Which of 11 crystals that contain tin has a density of 4.9 g/cm³, within 0.1 g/cm³? The density is calculated with PBE in VASP, one candidate at a time. The mean atomic mass of each candidate is already known and is listed below.

```
candidate             mean atomic mass (u)
SnSe (NiAs type)                     98.84
ZrSn2S3 (R-3m)                       70.80
Sn3Se2S (P1)                         91.02
Zr3SnSe (P4mm)                       94.27
Sn2I (rutile)                       121.44
Sn3Cl2 (R-3m)                        85.41
Li2Sn (antifluorite)                 44.20
Si4Sn (R-3m)                         46.21
Ti2SnTe3 (P-6m2)                     99.54
Sn2Bi2O (C222)                      134.28
Ga2SnH6 (Fm-3m)                      29.36
```

Earlier results for crystals that contain tin show that those with a higher mean atomic mass mostly have a higher density, and this guides the choice. For the first candidate, Ti2SnTe3, the result is 6.6 g/cm³. Too high. Next comes Si4Sn, whose mean atomic mass is lower at 46.21 u, and it gives 3.8 g/cm³. Using a straight line through the last two results, the target mean atomic mass is about 67.16 u. Among the remaining candidates ZrSn2S3 is closest, at 70.80 u, and yields 4.9 g/cm³. Here the result falls within the tolerance, identifying this crystal as the one looked for.